Task: determine the strain along the line at right angles to a shortest lattice vector under uniaxial stress for which the film height of Sb4Te2SeS3 (single layer) equals 6.92 Å to within 0.01 Å, using PBEsol calculations in the unnamed code. Restrict the search to -2.4, -1.2, 0, +1.2 and +2.4 %, since these are the only settings at which runs can be carried out.

A first calculation at −1.2 % yields 6.97 Å. This is too high, and one run does not show which way to go, so a second run is made at 0 %. It gives 6.95 Å. Not far enough yet. Going on to +1.2 % gives 6.92 Å. That lies within the tolerance, and the search is complete after three runs.